A longitudinal speed of sound of 4.2 km/s, to within 0.1 km/s, is wanted from among 8 crystals of three elements. The longitudinal speed of sound is worked out in the unnamed code with PBEsol, one crystal at a time. The mean nearest-neighbour distance of every candidate is already known from earlier calculations. The values are these.

<table>
<tr><th>candidate</th><th>mean nearest-neighbour distance (Å)</th></tr>
<tr><td>Fe2CoPt5 (I4/mmm)</td><td>2.692</td></tr>
<tr><td>Ti2GaCu (P4/mmm)</td><td>2.681</td></tr>
<tr><td>LiAl2Rh (Heusler)</td><td>2.590</td></tr>
<tr><td>GeSn2Pb2 (Imm2)</td><td>2.786</td></tr>
<tr><td>Si4SnC5 (I-4)</td><td>1.912</td></tr>
<tr><td>Cu2AgRh (P4/mmm)</td><td>2.578</td></tr>
<tr><td>NbIr2Mo5 (P-4m2)</td><td>2.554</td></tr>
<tr><td>Ce2GdO3 (P-3m1)</td><td>2.420</td></tr>
</table>

Earlier results suggest a rule for crystals of three elements. Those with a larger mean nearest-neighbour distance mostly show a lower longitudinal speed of sound, and the next candidate is picked accordingly.

First candidate: LiAl2Rh. It gives 6.5 km/s. Since the value is too high, Fe2CoPt5 is chosen for its larger mean nearest-neighbour distance of 2.692 Å. Its result is 4.8 km/s. That is too high, so next comes a crystal with a larger mean nearest-neighbour distance: GeSn2Pb2, at 2.786 Å. It gives 2.9 km/s. Nothing suitable turned up in three runs. The guiding rule, applied to the results to date, places the mean nearest-neighbour distance between 2.692 Å and 2.786 Å. No untested candidate lies in that interval. The closest value was that of Fe2CoPt5, at 4.8 km/s.